At which strain along [001] under uniaxial stress does BaTe (rock salt) have a volume per atom of 44.018 Å³, within 0.080 Å³? Calculations with PET-OMat-S in UPET 0.3.1 provide the answer. It is worth keeping in mind that the runs are limited to a fixed set of settings, namely -2.4, -1.2, 0, +1.2 and +2.4 %.

The first run, at 0 %, gives 44.563 Å³. Our current result is too high. We know from physics that stretching a crystal usually gives it more volume. This points to −1.2 % as the next setting, and the calculation gives 44.163 Å³. The direction is right, but the target has not been reached. The next run, at −2.4 %, yields 43.764 Å³. Since −2.4 % and −1.2 % are adjacent settings and the target of 44.018 Å³ lies between their results, the search cannot be refined any further. Neither result is within the tolerance. We report −1.2 % as the closer one, with 44.163 Å³. Drawing a straight line between the two results, the target would be reached at about −1.6 %.